Using GPAW and HSE06@PBE, we sought the thickness of a film with (10-10) faces at which the band gap of AlN (wurtzite) comes to 3.743 eV, with a tolerance of 0.004 eV. All crystal structures had been relaxed with PBE before these calculations. No setting other than 5.4, 8.1, 10.8 and 13.5 Å can be run.

At 10.8 Å, the starting value is 3.856 eV. This exceeds the target, but a single run cannot show the direction. At 8.1 Å, the second run yields 3.746 eV. That is within tolerance, so no further run is needed. The search took two runs.